# Finding the biaxial strain in the (0001) plane that gives Co11Pd3 (P3m1) the wanted density

Question: which biaxial strain in the (0001) plane brings the density of Co11Pd3 (P3m1) to 9.996 g/cm³, within 0.030 g/cm³? We use PBEsol calculations in Quantum ESPRESSO to find out. The available settings are -2.4, -1.2, 0, +1.2 and +2.4 %. No other values can be used.

We start at +1.2 %. The result is 9.816 g/cm³.

The current value is too low. Because stretching a crystal usually lowers its density, the next setting is 0 %. This run gives 9.977 g/cm³. We are close enough to 9.996 g/cm³ now, so we stop. In total we made two runs.